At which biaxial strain in the (11-20) plane does the band gap of GaN (wurtzite) equal 2.465 eV, within 0.020 eV? r2SCAN calculations in VASP 6.6.1 are used to answer this. The geometries were taken from earlier relaxations with PBEsol. Runs are available at -1.6, -0.8, 0, +0.8 and +1.6 % and at no intermediate or further settings.

The first calculation is done at +1.6 % and gives 2.054 eV. The first run used a setting at one end of the available range, and the result was too low. Only settings on one side are therefore left, and 0 % was run next. It gave 2.340 eV. A linear estimate based on the last two runs gives -0.70 %. This is rounded to the nearest available setting, -0.8 %, which gives 2.399 eV. From the last two runs, a linear estimate gives roughly -1.69 %. The next run is therefore at -1.6 %, the nearest possible setting, and gives 2.452 eV. This meets the target within the tolerance. The search stops here, with four runs made in total.

The table below records each of the runs described above in the sequence in which they were carried out.

| strain (%) | band gap (eV) |
|---|---|
| 1.6 | 2.054 |
| 0 | 2.340 |
| -0.8 | 2.399 |
| -1.6 | 2.452 |